**Selecting from crystals that contain silver by minimum direct gap**

With HSE06 in the unnamed code, the minimum direct gap of 9 crystals that contain silver is calculated in turn to find one within 0.100 eV of 1.859 eV.

Earlier calculations supply the following values of mean nearest-neighbour distance:

| candidate | mean nearest-neighbour distance (Å) |
|---|---|
| LiAgB2Te4 (I-4) | 2.40 |
| LiAgB2S4 (I-4) | 2.08 |
| CuAgHgSiTe4 (I-4) | 2.62 |
| AgGaS2 (I-42d) | 2.36 |
| InCdAgSe3 (Cm) | 2.60 |
| AgBSe2 (I-42d) | 2.23 |
| LiAgB2Se4 (I-4) | 2.21 |
| LiAgB2O4 (I-4) | 1.68 |
| InAgGeSe4 (I-4) | 2.45 |

In earlier results for crystals that contain silver, mean nearest-neighbour distance and minimum direct gap mostly move in opposite directions, a larger mean nearest-neighbour distance coming with lower values of minimum direct gap. The next candidate is chosen accordingly.

For LiAgB2Se4, the first candidate, the minimum direct gap is 2.935 eV. This is more than the target, which points toward a larger mean nearest-neighbour distance. InAgGeSe4, with 2.45 Å, gives 1.906 eV. This crystal is the one looked for, found after two runs.